For Si2GeC (Cm), at which biaxial strain in the (010) plane does the in-plane stress come to −4.226 GPa within 0.400 GPa? This is settled by PBEsol calculations in GPAW. Worth bearing in mind that runs are limited to -2, -1, +1 and +2 %.

At +1 % the calculation returns 2.032 GPa. Current result too high. Physically, more stretching needs more tensile stress. That points towards −1 %, which returns −2.099 GPa.

On a straight line through the last two results, the target would lie at about −2.0 %. The nearest setting to hand is −2 %. It gives −4.095 GPa. Inside the tolerance, so no further runs are needed. Three runs in all.